## The electron affinity across films that contain oxygen: a search for a set value

This search looks for a crystal with an electron affinity of 4.637 eV, within 0.100 eV, among 15 films that contain oxygen. Each candidate is calculated separately with r2SCAN as implemented in GPAW.

Earlier calculations give the following values of band gap for the candidates.

| candidate | crystal structure | film | band gap (eV) |
|---|---|---|---|
| Nb2O5(010) | Pmmn | 19.3 Å | 1.63 |
| HfO2(110) | P4_2/mnm | 13.8 Å | 4.22 |
| CdO(110) | zinc blende | 5.4 Å | 1.00 |
| TiSiO4(010) | Cmmm | 9.4 Å | 1.00 |
| MgGeO3(001) | Pnma | 5.0 Å | 2.86 |
| BaO2(001) | I4/mmm | 6.9 Å | 2.87 |
| Si2N2O(010) | Cmc2_1 | 11.1 Å | 3.75 |
| SiO2(110) | rutile | 5.9 Å | 5.14 |
| CuBiSeO(100) | P4/nmm | 7.8 Å | 0.71 |
| Na3BiO4(100) | I-42m | 5.2 Å | 2.25 |
| LaSO(110) | Cmce | 13.4 Å | 2.08 |
| Y2Si2O7(010) | P2_1/c | 16.2 Å | 4.82 |
| BiPO4(001) | Cmcm | 10.8 Å | 4.38 |
| Al2Si2O7(001) | C2/c | 8.8 Å | 5.50 |
| ZnO(110) | zinc blende | 9.7 Å | 1.54 |

Within films that contain oxygen, earlier results associate a larger band gap mostly with a smaller electron affinity, which guides the choice. For the first candidate, Na3BiO4(100), the electron affinity comes out as 3.811 eV. Since the value falls short of the target, the search moves to a smaller band gap and takes ZnO(110) (1.54 eV). Its result is 4.528 eV. With the value too low, the next choice is CdO(110), whose band gap of 1.00 eV is smaller. The calculation gives 4.644 eV. This lies within the tolerance, which identifies this crystal as the one sought.